## Which strain along [1-100] under uniaxial stress gives TiSiC2 (P6_3mc) the effective hole mass I want

This page records a search for the strain along [1-100] under uniaxial stress that brings the effective hole mass of TiSiC2 (P6_3mc) to 0.531 mₑ (tolerance 0.006 mₑ), using PBE in VASP 6.6.1. The only settings available for runs are -4.5, -3, -1.5 and 0 %.

I started at 0 %, which gives 0.600 mₑ.

Since the starting setting was already an extreme one and the result was too high, I could only move in one direction. The next run, with -3 %, gives 0.501 mₑ.

The linear estimate from the last two points is about -2.1 %. I ran the closest available setting, -1.5 %, and got 0.530 mₑ.

This meets the target of 0.531 mₑ within the tolerance, and I stopped after three runs.

For reference, I have collected all of these runs below in the order I ran them.

| strain (%) | hole mass (mₑ) |
|---|---|
| 0 | 0.600 |
| -3 | 0.501 |
| -1.5 | 0.530 |